Which biaxial strain in the (001) plane gives Cd2SeS (P4/mmm) a density of 6.441 g/cm³, within 0.010 g/cm³? We find out by calculation with PBEsol in VASP. Only the settings -1, 0, +1 and +2 % are open to us.

The starting point is 0 %. There the value is 6.613 g/cm³. So far the value is too high. We know that stretching a crystal usually lowers its density. The search therefore moves to +2 %. The result is 6.447 g/cm³. The result is close enough to 6.441 g/cm³. The search is complete after two runs.